The goal here is to find the share of Te replaced by Se at which Te (Pm-3m) has a volume per atom of 30.1 Å³, within 0.5 Å³. We answer this with PBE+D3, using CP2K. The set of allowed settings is limited to 0, 25, 62.5, 75 and 100 %.

As a starting point, we take 0 %. The result is 32.6 Å³.

The first run used a setting at one end of the range, and its value came out too high. Only settings on one side remain, so the next run uses 62.5 %. It gives 26.1 Å³.

A linear estimate from the last two runs puts the target near 24 %. The nearest setting we can use is 25 %. It gives 29.9 Å³.

This is within the tolerance. The search ends at 25 %, with a value of 29.9 Å³.